I am looking for a crystal among 8 cadmium-doped crystals that contain phosphorus whose substitution energy is 0.12 eV, give or take 0.03 eV. Each candidate is calculated separately with SevenNet-l3i5 in SevenNet.

Earlier calculations give the distance to the site's neighbours for each candidate, as follows.

\begin{tabular}{lrrr}
\hline
candidate & crystal structure & defect & mean distance to neighbours (Å) \\
\hline
Al4As3P & Pmm2 & Cd-doped, cell of 32 atoms & 2.646 \\
AlGaInP3 & P3m1 & Cd-doped, +1\% biaxial strain in the (0001) plane, cell of 24 atoms & 2.509 \\
In4AsP3 & Cm & Cd-doped, cell of 32 atoms & 2.602 \\
AlGa2In3P6 & C2 & Cd-doped, cell of 36 atoms & 2.564 \\
Al4Ga3P7 & R3m & Cd-doped, cell of 42 atoms & 2.551 \\
InP & wurtzite & Cd-doped, cell of 36 atoms & 2.581 \\
CaAgP & P-62m & Cd-doped, cell of 27 atoms & 3.071 \\
Ga4Sb3P & P-43m & Cd-doped, cell of 32 atoms & 2.742 \\
\hline
\end{tabular}

Earlier results for cadmium-doped crystals that contain phosphorus show that those with a larger distance to the site's neighbours mostly have a lower substitution energy. This relation guides the choice among the candidates.

Starting with Cd-doped InP, I obtain a substitution energy of 0.44 eV. Since the result is above the target, I picked a crystal with a larger distance to the site's neighbours: Cd-doped Ga4Sb3P, at 2.742 Å. It gives 0.11 eV. That matches the target of 0.12 eV, and the search ends after two runs.